### The shear modulus of crystals that contain tellurium: a search for a given value

The question was which of 9 crystals that contain tellurium had a shear modulus of 13.1 GPa, within 1.0 GPa. The shear modulus was calculated for one candidate at a time with PBEsol in the unnamed code. Before the search, the volume per atom of every candidate was available from earlier work, and these values were tabulated as follows.

```
candidate,volume per atom (Å³)
HgSnPb2Te4 (P4/mmm),31.3
GaInAg2Te4 (I-4),31.4
GaCuTeSe (I2_12_12_1),24.1
Mg3HgTe3S (Pmm2),30.8
MgCd5Te4Se2 (P3m1),31.9
FeTeSe (Pmn2_1),18.1
Zn5CdTe5Se (P3m1),27.9
Co2NiTe4 (spinel),20.3
Al2Cu2TeS3 (C2),20.0
```

For crystals that contain tellurium, a larger volume per atom had mostly coincided with a lower shear modulus in earlier results, so candidates were selected with this in mind.

The search began with FeTeSe, which gave 89.0 GPa.

Since the result was too high, the next candidate was chosen with a larger volume per atom. This was GaInAg2Te4 (31.4 Å³), which gave 16.2 GPa.

The result was too high. A candidate with a larger volume per atom was therefore chosen, MgCd5Te4Se2 at 31.9 Å³, and it gave 13.3 GPa.

It was thus the crystal the search had aimed at, and no further candidates were examined.